The search concerns 16 crystals that contain niobium, and the goal is a density of states near the Fermi level of 0.507 states/eV per atom, within 0.030 states/eV per atom. With revPBE in GPAW 26.7.0, the candidates are calculated one at a time. Before these calculations, all structures were relaxed with PBE. Already available for all candidates is the mean atomic mass, listed in the following table.

| candidate | mean atomic mass (u) |
|---|---|
| Sr2TiNbO6 (I4/m) | 41.2 |
| NbC (zinc blende) | 52.5 |
| TaNbTe5 (Pm) | 130.3 |
| NbCr (R-3m) | 72.5 |
| YNbZnPt (Pm) | 110.6 |
| Mg2NbGeO6 (R3) | 31.0 |
| NbMn2AlS6 (R3) | 42.2 |
| Nb3AlN4 (Pm-3m) | 45.2 |
| Nb2Cu (P4/mmm) | 83.1 |
| TiNb2CN2 (P-3m1) | 45.6 |
| TaNbC2 (R-3m) | 74.5 |
| NbMn (R-3m) | 73.9 |
| NbVN2 (P3m1) | 43.0 |
| HfNb2CN2 (P-3m1) | 67.4 |
| YNbZnNi (Pm) | 76.5 |
| NbCu (R-3m) | 78.2 |

Previous results for crystals that contain niobium indicate that a higher mean atomic mass mostly comes with a higher density of states near the Fermi level. Candidates are chosen with this in mind.

The first candidate is YNbZnNi, whose density of states near the Fermi level comes out at 1.024 states/eV per atom. Above the target as it is, this result calls for a crystal with a lower mean atomic mass. The choice falls on Sr2TiNbO6, with 41.2 u, which gives 0.224 states/eV per atom. The linear estimate from the last two results is a mean atomic mass of about 53.7 u. Closest to this among those left is NbC at 52.5 u, giving 0.501 states/eV per atom. That matches the target of 0.507 states/eV per atom within the tolerance, so this is the crystal that was looked for.